Finding the biaxial strain in the (001) plane that gives SnO2 (P4_2/mnm) a set minimum direct gap

The biaxial strain in the (001) plane is sought at which the minimum direct gap of SnO2 (P4_2/mnm) comes to 0.822 eV (tolerance 0.020 eV). Method: PBEsol in VASP. The search is restricted to the settings 0, +1.2, +2.4 and +3.6 %.

The first run, at 0 %, gives 0.876 eV. Since the first run, at an end setting, already gave a value that is too high, only one side is left. Next: +2.4 %, giving 0.688 eV. The last two runs, joined by a straight line, point to about +0.7 %. At +1.2 %, the closest available, the result is 0.777 eV. The target 0.822 eV lies between the results for 0 % and +1.2 %, but neither is within the tolerance. Closest is +1.2 %, with 0.777 eV. A straight line between the two reaches the target at about +0.7 %.